The strain along [001] under uniaxial stress at which the minimum direct gap of NaBr (rock salt) reaches 5.257 eV, within 0.005 eV, is sought here by calculations with HSE06@PBE in GPAW. The calculations were carried out on structures that had already been relaxed with r2SCAN. The settings considered here are restricted to -2, -1, 0, +1 and +2 %.

Starting at +1 %, the calculation gives 5.282 eV. The result exceeds the target. A second run, at 0 %, is needed to establish the direction, and it gives 5.310 eV.

A linear estimate from the last two runs places the target near +1.9 %. The closest setting available is +2 %, and it yields 5.255 eV. This lies within the tolerance, and the search was concluded after three runs.